**The biaxial strain in the (010) plane required for a chosen volume per atom in Ni2Pt2Si3Ge (Pm)**

In this exercise, the biaxial strain in the (010) plane is varied until the volume per atom of Ni2Pt2Si3Ge (Pm) equals 14.23 Å³ within 0.02 Å³. The values are calculated with PET-OMat-S using UPET. The admissible settings for a run are -2, -1, 0, +1 and +2 %. No other values can be treated.

Starting at +2 %, we obtain 14.31 Å³. We know from physics that stretching a crystal usually gives it more volume. With the present value too high, the appropriate next setting is 0 %, and the calculation there gives 14.15 Å³. A linear estimate from the last two results places the target near +1.0 %. We therefore run at +1 %, the nearest setting available, and obtain 14.24 Å³. The result therefore meets the target within the tolerance. In total, three runs were needed.